# Finding the pressure that gives ZrN (rock salt) a chosen lattice parameter a

Let us ask at what pressure the lattice parameter a of ZrN (rock salt) equals 4.552 Å, allowing a tolerance of 0.003 Å. The answer comes from calculations with PBEsol, made in Quantum ESPRESSO. We are restricted to the settings 0, 2.5, 5 and 10 GPa, since these are the only ones for which calculations can be run.

A first calculation at 2.5 GPa yields 4.538 Å. It helps here to recall that pressure usually shortens the lattice parameters. The value obtained so far is too low, so the next run uses 0 GPa, on the side this indicates, and yields 4.551 Å. The result meets the target of 4.552 Å within the tolerance, which ends the search after two runs.